The aim of this part of the work was to locate the biaxial strain in the (110) plane for which the volume per atom of NbO2 (I4_1/amd) equals 11.481 Å³ within a tolerance of 0.010 Å³. The calculations were carried out with PBEsol in VASP 6.6.1. Since runs are possible only at -1.5, -1, -0.5 and 0 %, the answer is restricted to these values.

An initial calculation at 0 % yields 11.623 Å³. It is known that stretching a crystal usually gives it more volume. As the current result was too high, this pointed to -0.5 % as the next setting, and the run there gave 11.552 Å³. A straight line through the last two results reaches the target at about -1.00 %. The nearest available setting is -1 %, which gives 11.481 Å³. This is close enough to the target of 11.481 Å³ to fall within the tolerance, which ended the search.